We look for the share of Hg replaced by Cd at which Zn5Hg3S8 (Pm) has a volume per atom of 21.62 Å³, within 0.01 Å³, and run Stillinger-Weber calculations in LAMMPS to find it. We can run the calculations only at 0, 33.3, 66.7 and 100 %.

Our first run uses 66.7 % and returns 21.64 Å³.

Since the value is too high and one point gives no direction, we add a run at 0 %, which yields 21.72 Å³.

The last step moves the result in the wrong direction. We turn back to 100 % and get 21.59 Å³.

We find no setting that hits 21.62 Å³. The results for 66.7 % and 100 % sit on either side of it, both outside the tolerance. Of the two, 66.7 % is closer, with 21.64 Å³. A straight line through both results crosses 21.62 Å³ near 80 %.